Among 13 crystals of space group P4/nmm, the crystal with a Fermi velocity of 2.749 ×10⁵ m/s, within 0.100 ×10⁵ m/s, was searched for by calculating candidates individually with PBE in FLEUR MaX-R8.1. Structural relaxation had been performed separately, using PBEsol, before the properties were calculated.

The following table gives the known mean atomic mass of each candidate.

| candidate | mean atomic mass (u) |
|---|---|
| TiS | 40.0 |
| CuW | 123.7 |
| InBi | 161.9 |
| AgMo | 101.9 |
| ZrS | 61.6 |
| GaBi | 139.4 |
| ZrCd | 101.8 |
| TiAu | 122.4 |
| NiCu | 61.1 |
| CuMo | 79.7 |
| CoCu | 61.2 |
| InCu | 89.2 |
| TiAg | 77.9 |

For crystals of space group P4/nmm, previous calculations indicate that those with a higher mean atomic mass mostly also have a higher Fermi velocity, and the next candidate was chosen on this basis. CoCu was calculated first, with a Fermi velocity of 3.166 ×10⁵ m/s. To lower the value, a candidate with a lower mean atomic mass was selected. NiCu, with 61.1 u, gave 2.680 ×10⁵ m/s. This crystal thus satisfies the target of 2.749 ×10⁵ m/s and concludes the search.